**Biaxial strain in the (001) plane needed for a given density of YAl2 (cubic Laves)**

This search looks for the biaxial strain in the (001) plane at which YAl2 (cubic Laves) has a density of 3.85 g/cm³, within 0.01 g/cm³. Each run uses PW91 in GPAW. Runs are available only at -1, -0.5, 0, +0.5 and +1 %.

Run one is at +1 % and gives 3.83 g/cm³.

The last result was too low. The next setting was chosen on the side indicated by a known effect. That effect is that stretching a crystal usually lowers its density. With +0.5 %, the value is 3.86 g/cm³. With 3.86 g/cm³ at +0.5 %, the search ends. It needed two runs.